At which pressure does the lattice parameter a of Re2WMoTe8 (Pm) reach 6.260 Å, within 0.004 Å? Calculations with PBE+D3(BJ) in VASP are used to answer this. Calculations are available at 0, 1.5, 3 and 6 GPa and at no other settings.

A first calculation is made at 0 GPa and returns 6.297 Å. The value so far is too high. Since pressure usually shortens the lattice parameters, the next setting is 1.5 GPa, which gives 6.279 Å. The linear estimate from the last two runs is about 3.1 GPa, and the nearest available setting, 3 GPa, yields 6.261 Å. This lies within the tolerance of the target, and the search ends after three runs.